For ZrO2 (P4_2/nmc), we want the biaxial strain in the (001) plane at which its in-plane stress equals -8.48 GPa within 2.00 GPa. Runs with PBE in VASP 6.6.1 settle this. Calculations were possible only at -3, -1.5, +1.5 and +3 %.

We start at -3 %, which gives -17.22 GPa. The value so far is too low. Since more stretching needs more tensile stress, the next setting should lie on the side that corrects this, so we try -1.5 %, which gives -8.25 GPa. With this result inside the tolerance, we can stop the search.